Which of the crystals of space group Imm2 that contain antimony meets a set density of states near the Fermi level

The aim was to find which of 12 crystals of space group Imm2 that contain antimony had a density of states near the Fermi level of 0.42 states/eV per atom, within 0.02 states/eV per atom. The density of states near the Fermi level was calculated for one candidate at a time with r2SCAN in VASP.

Earlier calculations had already given the mean nearest-neighbour distance for every candidate. These values are shown in the table.

| candidate | mean nearest-neighbour distance (Å) |
|---|---|
| InAu2Sb3 | 2.710 |
| ScSbTe2Se | 2.887 |
| Ga5Sb4N | 2.385 |
| GaIn2SbN2 | 2.155 |
| AlIn2SbN2 | 2.167 |
| GaSb2AsP2 | 2.548 |
| BiSbTe2Se | 2.994 |
| In2AuSb3 | 2.724 |
| BiSb3Te4Se2 | 3.003 |
| Al3Sb2As4P | 2.507 |
| SbAsTe2Se | 2.844 |
| InB2Sb3 | 2.378 |

The choice of candidates followed a trend seen in earlier results for crystals of space group Imm2 that contain antimony: where the mean nearest-neighbour distance was larger, the density of states near the Fermi level was mostly higher as well. The first calculation, for BiSb3Te4Se2, returned 0.54 states/eV per atom. The result lay above the target. The next candidate, SbAsTe2Se, had a smaller mean nearest-neighbour distance (2.844 Å) and gave 0.50 states/eV per atom. A straight line through the two latest results set the target near a mean nearest-neighbour distance of 2.526 Å, so Al3Sb2As4P, at 2.507 Å, was calculated next. It gave 0.34 states/eV per atom. From the last two points, a straight line gave about 2.675 Å for the mean nearest-neighbour distance at the target. InAu2Sb3, with 2.710 Å, was nearest among those left and gave 0.42 states/eV per atom. It matched 0.42 states/eV per atom within the tolerance, which identified it as the crystal looked for. The search took four runs.